Finding the share of Pb replaced by Sn that gives Pb3O4 (P4_2/mbc) a chosen lattice parameter c

We want to find the share of Pb replaced by Sn at which Pb3O4 (P4_2/mbc) has a lattice parameter c of 6.7295 Å, give or take 0.0200 Å. The runs use MACE-MPA-0 in MACE. We can run the calculation at 0, 16.7, 66.7, 75 and 100 %, and at no other setting.

At 66.7 %, the first calculation gives 6.5958 Å. The result lies below the target, but a single run says nothing about the direction. A second run at 16.7 % gives 6.6365 Å.

We moved in the right direction, but not far enough. The next run is at 0 %, further on, and gives 6.7332 Å. Since this is within the tolerance, we stop here. Interpolation between the runs puts exactly 6.7295 Å at roughly 0.64 %.